Worked example: the biaxial strain in the (001) plane at which TiC (rock salt) reaches a given electron mean free path at 300 K

Worked exercise: using PBEsol in the unnamed plane-wave code, determine the biaxial strain in the (001) plane for which the electron mean free path at 300 K of TiC (rock salt) equals 20.90 nm to within 0.20 nm. The calculations can be carried out only at the following settings: -1.6, -0.8, 0, +0.8 and +1.6 %.

The first run, at 0 %, gives 22.18 nm. The value is above the target. One run alone does not show the direction to move in, so we try -1.6 % next and obtain 24.45 nm. From a linear estimate, about +0.90 % should hit the target. The closest available setting is +0.8 %, and its result is 20.98 nm. That result is close enough to the target of 20.90 nm, and the search ends after three runs.